The density of states near the Fermi level is to be 0.52 states/eV per atom, within 0.01 states/eV per atom, for one of 8 crystals that contain tungsten. Candidates are calculated singly with PBE, using ABINIT. The candidates are listed below with their mean atomic mass, which is known beforehand.

| candidate | mean atomic mass (u) |
|---|---|
| TaPtIrW (Pmm2) | 188.0 |
| ReWP4 (Cm) | 82.3 |
| HfWSi4 (Amm2) | 79.1 |
| WMoSi4 (P4/mmm) | 65.4 |
| ZrW2 (cubic Laves) | 153.0 |
| W2Mo (Cmmm) | 154.5 |
| NbW2Si6 (C222) | 69.9 |
| WMo (CsCl type) | 139.9 |

In earlier results for crystals that contain tungsten, the mean atomic mass and density of states near the Fermi level mostly rise together, a higher mean atomic mass going with a higher density of states near the Fermi level. This shapes the choice.

First, WMoSi4: 0.09 states/eV per atom.

The value is too low. Moving to a higher mean atomic mass, TaPtIrW (188.0 u) gives 0.69 states/eV per atom.

A straight line through the last two results puts the target at a mean atomic mass of about 153.3 u. Of those left, ZrW2 is nearest (153.0 u) and gives 0.44 states/eV per atom.

The linear estimate for the mean atomic mass is about 164.2 u. The nearest candidate left is W2Mo (154.5 u), giving 0.52 states/eV per atom.

This is the crystal we were looking for, so the search ends here.